The target was a density of states near the Fermi level of 0.504 states/eV per atom, with a tolerance of 0.020 states/eV per atom, and the candidates were 8 crystals of space group I4/m. Each run used PBEsol in VASP and covered a single candidate. All crystal structures had been relaxed beforehand with PBE.

Before any runs were made, the mean atomic mass of every candidate was available, and the table listed it.

| candidate | mean atomic mass (u) |
|---|---|
| CrAu4 | 168.0 |
| Sr2ZrNbO6 | 45.5 |
| Sr2TiRuO6 | 42.0 |
| Sr2ZrRuO6 | 46.4 |
| Nb5Sb4 | 105.7 |
| Li4NbO4 | 20.5 |
| Sc5PN4 | 31.2 |
| Ca2VSbO6 | 34.9 |

Earlier data on crystals of space group I4/m showed a higher mean atomic mass mostly paired with a higher density of states near the Fermi level. The next candidate was chosen with this in mind.

Starting with Sr2ZrRuO6, we found a density of states near the Fermi level of 0.272 states/eV per atom. The value lay below the target, so the search moved to a higher mean atomic mass. For Nb5Sb4, with 105.7 u, the calculation gave 0.461 states/eV per atom. The last value fell short of the target, so CrAu4, with its higher mean atomic mass of 168.0 u, was calculated next, giving 0.503 states/eV per atom. The result was within the tolerance of the target, which identified this crystal as the one sought.